# The maximum zone-centre phonon frequency without LO shift of crystals that contain copper and the selection of a candidate

Calculations with PBEsol in the unnamed plane-wave code are used, one candidate at a time, to find which of 10 crystals that contain copper has a maximum zone-centre phonon frequency without LO shift of 267.12 cm⁻¹ to within 20.00 cm⁻¹.

The table below lists the mean nearest-neighbour distance of each candidate, taken from earlier calculations.

```
candidate	structure	mean nearest-neighbour distance (Å)
CaCu2Sn2	C2/m	2.65
LiCuHBr	P3m1	2.03
Cu2Ir	I4/mmm	2.55
CuAgSn3	P3m1	2.76
Rb2CuAuO2	C2/m	2.18
ThNaCuS3	Cmcm	2.49
Ti2Al2Cu2PtIr	P-4m2	2.62
CuBiO2	R-3m	1.94
InCu2Au	P-3m1	2.66
Al2CuAgTe4	I-42m	2.59
```

Within crystals that contain copper, earlier results show that the maximum zone-centre phonon frequency without LO shift is mostly lower where the mean nearest-neighbour distance is larger. This tendency guides the selection. For Rb2CuAuO2, the first candidate, the maximum zone-centre phonon frequency without LO shift comes out as 606.32 cm⁻¹. Too high a result points to a larger mean nearest-neighbour distance, and Cu2Ir, at 2.55 Å, is calculated next, yielding 243.88 cm⁻¹. Linear estimation from the last two results gives a mean nearest-neighbour distance of about 2.53 Å. Of the remaining crystals, ThNaCuS3, at 2.49 Å, lies nearest, and it yields 318.04 cm⁻¹. Taken together, the three runs narrow the expected mean nearest-neighbour distance of the wanted crystal to the range between 2.49 Å and 2.55 Å, with 267.12 cm⁻¹ as the aim. None of the candidates not yet tried lies in that range, so the search stops here. The closest value obtained was 243.88 cm⁻¹, for Cu2Ir.